### Which strain along [1-100] under uniaxial stress gives C (R-3m) the wanted mean nearest-neighbour distance

At what strain along [1-100] under uniaxial stress does the mean nearest-neighbour distance of C (R-3m) come to 1.4501 Å within 0.0005 Å? I determined this with vdW-DF2 calculations in SIESTA. The available runs cover -0.5, 0, +0.5 and +1 % and nothing in between.

At 0 % the result is 1.4484 Å. At this point the value was too low, and it is known that stretching a crystal usually moves its atoms apart. Following that, I tried +1 %, which gave 1.4514 Å.

Drawing a straight line through the last two results puts the target at about +0.57 %. At +0.5 %, the nearest setting I can use, the result is 1.4499 Å. That is close enough, so no further runs were needed.